Matching a target mean nearest-neighbour distance within crystals that contain titanium

This brief looks among 16 crystals that contain titanium for one with a mean nearest-neighbour distance of 1.8660 Å, with a tolerance of 0.0200 Å. Runs use SevenNet-l3i5+D3(BJ) in SevenNet 0.13.0, one candidate at a time. Known values of the mean atomic mass for the candidates:

| candidate | mean atomic mass (u) |
|---|---|
| TiSiC2 (P6_3mc) | 25 |
| BaSrHfTiO6 (Pmm2) | 55 |
| ZrTiO4 (I-4m2) | 34 |
| Ti2SnPb3O9 (Cmmm) | 65 |
| Sr2HfTiO6 (I4/m) | 50 |
| PbTiO3 (Amm2) | 61 |
| TiPtS4 (P2/m) | 62 |
| Sr3HfTiO7 (I4mm) | 50 |
| Mg2TiSiO6 (R3) | 22 |
| Sr2TiBr2N2 (I4/mmm) | 59 |
| TiSi3O8 (C2) | 22 |
| BaTiO3 (cubic perovskite) | 47 |
| Ba2TiSnO6 (Pmm2) | 54 |
| Zr6TiGeO16 (C2) | 38 |
| Ti3SiO8 (Cmmm) | 25 |
| TiSnSe4 (P3m1) | 80 |

Guide for the choice: in earlier results for crystals that contain titanium, crystals with a higher mean atomic mass have mostly had a larger mean nearest-neighbour distance.

I start with Sr2TiBr2N2, which gives 2.4556 Å.

That is too high, so I turn to a crystal with a lower mean atomic mass: Mg2TiSiO6, at 22 u. It gives 1.8630 Å.

The result is close enough to 1.8660 Å. I take this crystal as the answer.